## A search among crystals of three elements for a chosen minimum direct gap

Among 11 crystals of three elements, a crystal with a minimum direct gap of 6.0 eV, within 0.1 eV, was sought. Candidates were calculated one after another with r2SCAN-L in VASP 6.6.1.

Each candidate's mean atomic mass was available in advance and is shown in the table below.

| candidate | mean atomic mass (u) |
|---|---|
| B2SbAs (Cm) | 55 |
| ScGaN2 (R-3m) | 36 |
| MgCdSe2 (P-3m1) | 74 |
| Ca2SeS (R-3m) | 48 |
| Ca2MgTe3 (Cc) | 81 |
| Cd3TeS2 (P3m1) | 88 |
| LaSc3N4 (P-43m) | 41 |
| CuScO2 (R-3m) | 35 |
| Sr2SeS (R-3m) | 72 |
| ZrGaAu (half-Heusler) | 119 |
| CaSnF6 (Fm-3m) | 34 |

In selecting candidates, I relied on the trend found earlier for crystals of three elements: those with a higher mean atomic mass mostly showed a smaller minimum direct gap.

Starting with CuScO2, the minimum direct gap was found to be 2.4 eV. The result was too low. A candidate with a lower mean atomic mass was therefore chosen, CaSnF6 at 34 u, and it gave 6.0 eV. With this result the crystal being looked for had been found, after two runs.